For 8 crystals of space group P2/c I look for a minimum direct gap of 2.3 eV, allowing 0.1 eV. The minimum direct gap is calculated in VASP with PBEsol, one candidate after another.

The formation energy of each candidate is known from earlier calculations and is listed below.

```
candidate  formation energy (eV/atom)
AlAgW2O8                        -2.12
TiSiO4                          -2.91
LiLuF4                          -3.71
TaVBi2O8                        -2.10
NaAuTe4                         -0.22
MgNb2O6                         -2.77
TaGaO4                          -2.53
MgWO4                           -2.52
```

Among crystals of space group P2/c, a higher formation energy has mostly gone with a smaller minimum direct gap in earlier results. I let this guide which candidate to try.

1. For MgNb2O6, the first candidate, the result is 0.7 eV.
2. The result stays under the target, so the next candidate should have a lower formation energy. For LiLuF4, with -3.71 eV/atom, I get 6.9 eV.
3. A straight line through the last two results puts the target at a formation energy of about -3.01 eV/atom. Of the candidates left, TiSiO4 comes nearest with -2.91 eV/atom, and it gives 2.7 eV.

The search ends without a match. From the results so far and the rule that guided the search, the wanted crystal should have a formation energy between -2.91 eV/atom and -2.77 eV/atom, but none of the untried candidates falls in that range. The closest result was that of TiSiO4, at 2.7 eV.